This search looks for the share of Ge replaced by Si at which the lattice parameter a of Ge5Sn3 (R3) hits 10.192 Å to within 0.020 Å, using PBE as implemented in GPAW. The setup allows runs at 0, 20, 60, 80 and 100 % and at nothing in between.

A first calculation at 100 % yields 10.056 Å. With the first run at an end of the range and its value too low, there is just one side left to search. Next in line is 60 %, giving 10.251 Å.

From the last two runs, a straight line predicts the target at roughly 72 %. The nearest setting on offer is 80 %. It yields 10.182 Å. This is close enough to the target of 10.192 Å, and the search stops after three runs.